Finding the right biaxial strain in the (0001) plane for the density of LiInTe2 (P3m1)

In this part we want to find the biaxial strain in the (0001) plane at which the density of LiInTe2 (P3m1) reaches 4.61 g/cm³, within 0.01 g/cm³. To answer this we ran calculations with PW91 in VASP. Only the settings 0, +0.75, +1.5 and +2.25 % were possible for the runs.

At +2.25 %, the result is 4.48 g/cm³.

So far the value is too low. We know that stretching a crystal usually lowers its density, so the next step was +0.75 %, which gave 4.56 g/cm³.

Drawing a straight line through the last two results puts the target near -0.19 %, so we ran the closest available setting, 0 %, and got 4.61 g/cm³.

We stopped here, since this result is within the tolerance. In total the search took three runs.

Here are all of the runs from this section, listed in the order they were carried out.

```
strain (%),density (g/cm³)
2.25,4.48
0.75,4.56
0,4.61
```